This search looks for the thickness of a film with (11-20) faces at which the band gap of NaYAsBr (R3m) equals 1.487 eV, with a tolerance of 0.001 eV. The calculations are done with LDA in CP2K 2026.2. Runs can be performed at 4.1, 8.2, 12.4 and 16.5 Å and at no other settings.

The search begins at 4.1 Å, which gives 1.383 eV. A value too low at the extreme setting leaves settings on one side only. Of these, 8.2 Å comes next. Its result is 1.487 eV. With 1.487 eV at 8.2 Å, the requirement is satisfied. In total, two runs were made.